The task is to find, among 11 crystals of space group Cmcm, one with a Young's modulus of 145 GPa within 8 GPa. Each candidate is calculated in turn with PET-OMAD-S in UPET 0.3.1.

For each candidate, earlier calculations provide the volume per atom:

| candidate | volume per atom (Å³) |
|---|---|
| ZrSi2 | 16.30 |
| InBr | 30.36 |
| VGaO4 | 11.50 |
| Ga2Tl2Te3Se | 28.52 |
| Cu2AuSn | 15.51 |
| InCl | 27.70 |
| WMoO5 | 17.49 |
| InI | 34.50 |
| RbAg2I3 | 37.33 |
| VAlB | 10.70 |
| YGe | 22.03 |

Earlier results for crystals of space group Cmcm show that those with a larger volume per atom mostly have a lower Young's modulus. This guides the choice of the next candidate.

The first candidate is YGe, with a Young's modulus of 131 GPa.

Below the target: a smaller volume per atom is needed, and WMoO5, at 17.49 Å³, gives 148 GPa.

That matches the target of 145 GPa, and the search stops after two runs.